# Selecting from crystals of four elements by band gap

A band gap of 1.331 eV, within 0.100 eV, is sought among 11 crystals of four elements, calculating the candidates one by one with PBEsol in VASP 6.6.1. The table below lists the mean nearest-neighbour distance of every candidate, taken from earlier calculations.

```
candidate,structure,mean nearest-neighbour distance (Å)
AlCdAuS4,R3m,2.4326
ZrHfGe2O8,P-4m2,1.9298
V4Al2CO,P-3m1,2.1905
Sc3AlIn3N7,Cm,2.1931
Fe2CoNi3Pt2,Pmmm,2.5491
Sc6AlGaC2,P4/mmm,2.4086
AlCoNiCu,P4mm,2.4364
Al2GaInP4,Amm2,2.3819
MgZn2Cd3Te6,P3m1,2.7252
Ba3CaNb2O9,P-3m1,2.1735
Zn3HgSe2S2,P3m1,2.4016
```

In crystals of four elements, as earlier results show, the band gap mostly falls as the mean nearest-neighbour distance rises, being smaller where the mean nearest-neighbour distance is larger, and the choice follows this. First, Ba3CaNb2O9 is calculated, giving 2.796 eV. Since the result lies above the target, the next candidate should have a larger mean nearest-neighbour distance. The choice is AlCoNiCu (2.4364 Å), giving 0.000 eV. A straight line through the two latest results suggests a mean nearest-neighbour distance near 2.3112 Å. The remaining crystal closest to it is Al2GaInP4 (2.3819 Å), with a result of 1.292 eV. This crystal matches the target, and the search ends here.